Finding the strain along [111] under uniaxial stress at which AlAs (zinc blende) reaches a target mean nearest-neighbour distance

To find the strain along [111] under uniaxial stress that gives AlAs (zinc blende) a mean nearest-neighbour distance of 2.4189 Å (within 0.0006 Å), I ran a series of GFN1-xTB calculations in tblite. Only the following settings can be run: -1.5, -0.75, 0, +0.75 and +1.5 %.

Starting at 0 %, the calculation gives 2.4158 Å. The value so far is too low. Since stretching a crystal usually moves its atoms apart, the next setting to try is +1.5 %, which gives 2.4185 Å. That falls within the tolerance around the target, which ends the search.